# Searching among crystals of two elements for a given mean nearest-neighbour distance

We search 11 crystals of two elements for a mean nearest-neighbour distance of 2.74 Å, within 0.01 Å, calculating one candidate at a time with r2SCAN+SOC in the unnamed code.

Each candidate's mean atomic mass is known already. These values are listed below.

```
candidate         mean atomic mass (u)
La2O3 (P-3m1)                       65
ZnAu (P4/nmm)                      131
CdO (wurtzite)                      64
InAu (P4/nmm)                      156
TiW3 (Fm-3m)                       150
PtAs (NiAs type)                   135
PdRu (P-3m1)                       104
PtBi (NiAs type)                   202
W3Mo (Fm-3m)                       162
Ti2Mo (I4/mmm)                      64
VW3 (Fm-3m)                        151
```

Among crystals of two elements, a higher mean atomic mass has mostly gone together with a larger mean nearest-neighbour distance in earlier results. This trend, which we apply only within crystals of two elements, guides our choice.

The search starts with InAu, for which the result is 2.77 Å.

Since the result is above the target, we turn to a crystal with a lower mean atomic mass, namely TiW3 (150 u). It gives 2.74 Å.

This crystal satisfies the target of 2.74 Å, which ends the search.